Pressure needed to reach a target lattice parameter a in TaNb2N3 (Immm)

Using PBE in Quantum ESPRESSO 7.5, we determine at which pressure the lattice parameter a of TaNb2N3 (Immm) comes to 3.1055 Å, within 0.0009 Å. For this question, results exist at 0, 2, 4 and 6 GPa only.

At 0 GPa, the starting point, the result is 3.1232 Å. The value so far is too high. Since pressure usually shortens the lattice parameters, the next setting to try is 2 GPa, which gives 3.1178 Å. The last two results, joined by a straight line, reach the target at about 6.6 GPa. Taking the nearest available setting, 6 GPa, gives 3.1059 Å. This is close enough to 3.1055 Å to stop, after three runs in total.

The complete set of runs described here is given in the table that follows, in chronological order.

```
pressure (GPa)   a (Å)
0               3.1232
2               3.1178
6               3.1059
```